Calculations with r2SCAN+D4 in the unnamed plane-wave code are used to find the biaxial strain in the (10-10) plane at which the volume per atom of SiC (P6_3mc) comes to 10.172 Å³, to within 0.020 Å³. Calculations are available only at -1, -0.5, 0, +0.5 and +1 %.

The search begins at −1 %, where the result is 10.090 Å³.

So far the result is too low. It is known that stretching a crystal usually gives it more volume. The search therefore moves to 0 %, and the result there is 10.262 Å³.

A straight line through the last two runs reaches the target at about −0.52 %. The nearest available setting lies at −0.5 %, where the result is 10.176 Å³.

This is within the tolerance of the target, and the search ends here.